Among 17 crystals that contain strontium, we look for one whose Young's modulus equals 197.8 GPa to within 8.0 GPa. The Young's modulus is calculated with MACE-MPA-0+D3(BJ) in MACE 0.3.16, one candidate after another.

Each candidate's volume per atom is already available from earlier calculations, and the table below sets these values out.

| candidate | structure | volume per atom (Å³) |
|---|---|---|
| BaSrBi4O12 | P2/m | 17.17 |
| SrSc2B2O7 | R32 | 16.69 |
| Sr2ScNbO6 | Fm-3m | 13.50 |
| Ba2SrTi3O9 | Cm | 12.75 |
| BaSrAs4O12 | P2/m | 13.27 |
| Ba2SrSi6N2O12 | P3 | 13.58 |
| SrCaO2 | P-3m1 | 15.37 |
| SrCd2O3 | Immm | 15.00 |
| Ba2SrZrTi2O9 | P-3m1 | 13.32 |
| SrZrO3 | cubic perovskite | 14.55 |
| SrCa2S3 | P-3m1 | 23.90 |
| NaSrIn3P4 | P-43m | 27.40 |
| SrCaHf2O6 | P4/mmm | 13.79 |
| SrSn2PbO6 | Pmm2 | 13.80 |
| SrTi2SnO6 | Fm-3m | 12.06 |
| SrCaO2 | R-3m | 15.37 |
| SrTiO3 | cubic perovskite | 12.02 |

Within crystals that contain strontium, earlier results show that a lower Young's modulus is mostly found together with a larger volume per atom, and we let this guide the choice. The search opens with BaSrBi4O12, whose calculated Young's modulus is 72.1 GPa. As the last result is too low, we pick SrTiO3, whose volume per atom of 12.02 Å³ is smaller, and find 281.0 GPa. A linear estimate from the last two results places the target near a volume per atom of 14.07 Å³. Among those left, SrSn2PbO6 comes closest with 13.80 Å³, and the calculation gives 193.2 GPa. With this result inside the tolerance, we have found the crystal we were looking for.